Search over share of Si replaced by Ga for a target lattice parameter c of W3Si4Ge2 (C2/m)

At which share of Si replaced by Ga does the lattice parameter c of W3Si4Ge2 (C2/m) reach 4.66 Å, within 0.01 Å? MACE-MPA-0 calculations in MACE answer this. The entries for this crystal cover 0, 6.25, 12.5 and 25 % and no other settings.

At 0 %, the starting point, the result is 4.61 Å. Because the first run, at the end of the range, gave too low a value, all remaining candidates lie on one side. The next is 6.25 %, with a result of 4.62 Å. By linear estimate from the last two runs, the target lies near 31.3 %. The run at 25 %, the closest setting available, gives 4.66 Å. This value is close enough to 4.66 Å, so no further runs are needed. Total: three runs.